This entry determines, by calculations with LAK in VASP 6.6.1, the pressure that brings the change in volume per atom of CsCl (rock salt) to -13.015 % within 0.500 %. The available runs are limited to the settings 1, 2, 3 and 4 GPa.

The first calculation, at 3 GPa, yields -11.440 %. This is too high, and a single run cannot show which way to move, so a second run is made at 1 GPa. It gives -4.766 %.

The previous step led away from the target. Reversing direction, a run at 4 GPa yields -13.966 %. The target of -13.015 % lies between the results for 3 GPa and 4 GPa, which are neighbouring settings, but neither falls within the tolerance. The closer of the two is 4 GPa, at -13.966 %. A linear interpolation between them reaches the target at about 3.6 GPa.